**Using the strain along [100] under uniaxial stress to bring the volume per atom of Si2GeC5 (Cm) to a chosen value**

The question was at which strain along [100] under uniaxial stress the volume per atom of Si2GeC5 (Cm) would reach 9.57 Å³, within 0.02 Å³, and we answered it with r2SCAN calculations in VASP. Only the settings -2, -1, 0, +1 and +2 % are admissible for the calculations.

To begin with we ran at 0 %, and the result was 9.50 Å³. Since stretching a crystal usually gives it more volume, and our value was too low, we went to +1 % next. It came out at 9.57 Å³. That fell inside the tolerance, and we were done after two runs.